### The formation energy of AlInAs2 (Cm) as a function of share of As replaced by P

In this example, runs with PBEsol in VASP 6.6.1 are made at different settings of share of As replaced by P until the formation energy of AlInAs2 (Cm) lies within 0.004 eV/atom of −0.329 eV/atom. The setting can take only the values 0, 16.7, 50, 83.3 and 100 %, and each run uses one of these.

A first calculation at 83.3 % gives −0.356 eV/atom.

The result falls short of the target, but from one run alone the direction of change is unknown. A second run at 16.7 % gives −0.307 eV/atom.

A straight line through the last two runs reaches the target at about 47 %. The nearest available setting is 50 %, which gives −0.331 eV/atom.

This is within the tolerance, so the search ends.

The table that follows summarizes every run above, ordered as performed.

| share replaced (%) | formation energy (eV/atom) |
|---|---|
| 83.3 | −0.356 |
| 16.7 | −0.307 |
| 50 | −0.331 |